Screening of crystals that contain manganese for a target mean nearest-neighbour distance

Of 10 crystals that contain manganese, one is sought whose mean nearest-neighbour distance comes to 2.35 Å, within 0.03 Å. Each candidate is calculated in turn with PBE+U in SIESTA 5.4.2. For each candidate, the mean atomic mass is already available:

| candidate | structure | mean atomic mass (u) |
|---|---|---|
| VMn2PO7 | Cm | 27.6 |
| CsRbMnHgF6 | P4_2/mmc | 58.8 |
| MnCO3 | R-3c | 23.0 |
| CsRbMnF6 | F-43m | 43.0 |
| Rb3MnF6 | I4/mmm | 42.5 |
| MnFeS2O8 | C2/m | 25.2 |
| BaSrMnSnO6 | P3m1 | 49.5 |
| MnSO4 | Cmcm | 25.2 |
| CsMnF3 | cubic perovskite | 49.0 |
| NaMnO2 | P-1 | 27.5 |

Among crystals that contain manganese, a higher mean atomic mass has mostly gone with a larger mean nearest-neighbour distance in earlier results, and the search uses this as a guide.

The first candidate is NaMnO2, with a mean nearest-neighbour distance of 2.07 Å. To raise the result, a crystal with a higher mean atomic mass is taken: Rb3MnF6 (42.5 u). Its result is 2.21 Å. A linear estimate from the last two results points to a mean atomic mass of about 57.5 u. The closest remaining candidate is CsRbMnHgF6, at 58.8 u, which gives 2.36 Å. The result lies within the tolerance, so this crystal is the one sought. The search took three runs.